For Si (diamond), the goal is a band gap of 1.18 eV within 0.03 eV, and SCC-DFTB calculations in DFTB+ are used to find the strain along [110] under uniaxial stress that achieves it. Runs were possible at 0, +1.5, +3 and +4.5 % and at no other settings, which limits the question to these points.

The search opens with a run at +4.5 %, which gives 0.71 eV.
With the first run at a limit of the range and its value too low, the search could move in one direction only. It turned next to +1.5 %, and the result was 1.11 eV.
The direction was right, the distance not yet sufficient, so the next run at 0 % gives 1.27 eV.
The search ended without a match. The target of 1.18 eV lies between the results for 0 % and +1.5 %, which are adjacent among the available settings, yet both miss it by more than the tolerance. The nearest result is 1.11 eV, for +1.5 %, and linear interpolation places the target at about +0.8 %.